### Adjustment of pressure to reach the required lattice parameter a of Hg6AsP (P-6m2)

The objective was a lattice parameter a of 5.977 Å (tolerance 0.002 Å) for Hg6AsP (P-6m2), adjusted through the pressure. Runs were done in Quantum ESPRESSO with PBE+D3(BJ). The available runs covered 0, 0.5, 1 and 2 GPa, and nothing in between or beyond.

The search started at 0 GPa, which gave 5.984 Å.

It was known that pressure usually shortens the lattice parameters. As the current value was too high, the search moved to 0.5 GPa, which gave 5.977 Å. That value lay within the tolerance, and the search was closed.